I wanted to know at which strain along [0001] under uniaxial stress the volume per atom of GaAlP2 (P3m1) reaches 20.534 Å³, within 0.020 Å³. I answered this with calculations using PBEsol in Quantum ESPRESSO. I can only run the calculation at the following settings: -2, -1, 0, +1 and +2 %.

The first run, at 0 %, gives 20.292 Å³. The current value is too low. From physics, stretching a crystal usually gives it more volume. The next setting is therefore +1 %, and there the value is 20.419 Å³. Taking the last two runs and joining them by a straight line gives about +1.9 % for the target. Running +2 %, the closest available, gives 20.547 Å³. With this result the search is finished, after three runs in total.